# Finding the thickness of a film with (10-10) faces at which Ca2HN (P-3m1) reaches a target minimum direct gap

Which thickness of a film with (10-10) faces gives Ca2HN (P-3m1) a minimum direct gap of 2.018 eV? We accept results within 0.060 eV. The calculations use FLEUR with PBEsol. The choice is limited to 6, 9, 12 and 15 Å. A run at a setting in between is not possible.

At 15 Å, the first run gives 0.869 eV. The first setting lies at the end of the range. Its value is too low. So the search continues on the one side that is left, with 9 Å. This gives 1.313 eV. We moved the right way but not far enough. At 6 Å we get 2.033 eV. It is within the tolerance. So three runs were enough to reach the target.